This memo records a search for the biaxial strain in the (100) plane at which ZrTiCo2Si4 (Pm) has a mean nearest-neighbour distance of 2.433 Å, within 0.002 Å, using PBEsol in SIESTA. Only the settings 0, +1, +2 and +3 % can be run.

The first run, at 0 %, gives 2.406 Å.
Stretching a crystal usually moves its atoms apart. With the value too low, this points to +2 % as the next setting. Result: 2.432 Å.
This is within tolerance of the target, and the search ends.